Selecting one of the crystals that contain fluorine by minimum direct gap

Among 13 crystals that contain fluorine, one is sought whose minimum direct gap equals 6.4 eV to within 0.2 eV. Calculations with PBEsol+D3(BJ) in SIESTA are made for a single candidate at a time. The candidates and their formation energy, as obtained in earlier calculations, are tabulated below.

\begin{tabular}{lrr}
\hline
candidate & structure & formation energy (eV/atom) \\
\hline
NaCdCO3F & P-6m2 & -1.755 \\
LaOF & R-3m & -3.998 \\
ZnHgF4 & Cmmm & -1.942 \\
CsCdCO3F & P-6m2 & -1.822 \\
RbCdCO3F & P-6m2 & -1.844 \\
SrBiS2F & P4/nmm & -2.023 \\
NaCdF3 & cubic perovskite & -2.319 \\
BaBiS2F & P4/nmm & -2.000 \\
SrF2 & fluorite & -4.220 \\
RbLaF4 & R-3m & -3.876 \\
CdF2 & fluorite & -2.252 \\
CdF2 & rutile & -2.163 \\
CsPbF3 & cubic perovskite & -2.656 \\
\hline
\end{tabular}

Previous results show a tendency, within crystals that contain fluorine, for a higher formation energy to go with a smaller minimum direct gap. This informs the order in which candidates are examined. The search starts with CdF2 (fluorite), which gives 3.5 eV. With the value below the target, a candidate with a lower formation energy is needed, and RbLaF4 (-3.876 eV/atom) gives 6.5 eV. RbLaF4 meets the target with 6.5 eV, after two runs.